# CeIr5 (P6/mmm): determination of the pressure that yields a specified lattice parameter a

The target is a lattice parameter a of 5.2342 Å ± 0.0060 Å for CeIr5 (P6/mmm). The pressure is varied, and each setting is evaluated with r2SCAN in VASP. Calculations are available only at 0, 5, 10, 15 and 20 GPa.

Starting at 0 GPa gave 5.2679 Å. As the result is too high and pressure usually shortens the lattice parameters, the search was moved accordingly. With 10 GPa, 5.1978 Å was obtained. From a straight line through the last two points, the target is expected at approximately 4.8 GPa, so the nearest available setting, 5 GPa, was used next, giving 5.2311 Å. At 5 GPa, the result of 5.2311 Å satisfies the target of 5.2342 Å. In total, three runs were needed.